Using LDA in FLEUR, we calculate the degree of spin polarisation near the Fermi level of 9 crystals of space group P4/mmm that contain oxygen one at a time until one reaches 49 %, within 2 %. PBE supplies the relaxed structures on which these calculations rest.

We already know the mean atomic mass of every candidate, as the table shows.

```
candidate  mean atomic mass (u)
Ca2NbFeO6                 32.49
Ca2NbMnO6                 32.40
Ca2NbVO6                  32.00
SrFeCO2                   37.49
MnCdO2                    49.84
Mn2ZnCdO4                 43.96
SrCaFe2O6                 33.54
SrCaRu2O6                 42.58
CdCoO2                    50.84
```

For crystals of space group P4/mmm that contain oxygen, earlier results link a higher mean atomic mass to a higher degree of spin polarisation near the Fermi level in most cases. We let this steer the search.

1. We begin the search with CdCoO2 and obtain 96 %.
2. Since the value lies above the target, we move to a lower mean atomic mass and take SrFeCO2, at 37.49 u. It yields 9 %.
3. We fit a straight line to the last two results and read off a mean atomic mass of about 43.63 u. Next is Mn2ZnCdO4, whose mean atomic mass of 43.96 u is closest. It gives 49 %.

This is the crystal we are looking for, so the search stops here.